Among 11 crystals of space group I4/mmm that contain nitrogen, we look for one with a band gap of 4.04 eV, within 0.05 eV. We calculate candidates one by one with r2SCAN in GPAW 26.7.0. The next table collects the mean nearest-neighbour distance for each candidate, as found in earlier calculations.

| candidate | mean nearest-neighbour distance (Å) |
|---|---|
| Zr2TaN3 | 2.2299 |
| Ba2BeN2 | 2.0150 |
| Sc2AlN3 | 2.0873 |
| Ca2ZnN2 | 2.0550 |
| ZrTi2CN2 | 2.1195 |
| Ba2ZnN2 | 2.1517 |
| Ba2CaN2 | 2.4746 |
| TaNb2N3 | 2.1588 |
| Sr2ZnN2 | 2.1143 |
| Li2CN2 | 1.5643 |
| Sc2InN3 | 2.2304 |

For crystals of space group I4/mmm that contain nitrogen, earlier results link a larger mean nearest-neighbour distance to a smaller band gap in most cases. We let this steer the search.

We start with Ba2CaN2, whose band gap comes out at 0.00 eV. We need a higher value, so we choose Ba2BeN2, with a smaller mean nearest-neighbour distance of 2.0150 Å. Its result is 1.08 eV. That is too low, so we turn to a crystal with a smaller mean nearest-neighbour distance: Li2CN2, with 1.5643 Å. It gives 4.05 eV. This is the crystal we are looking for, so the search stops here.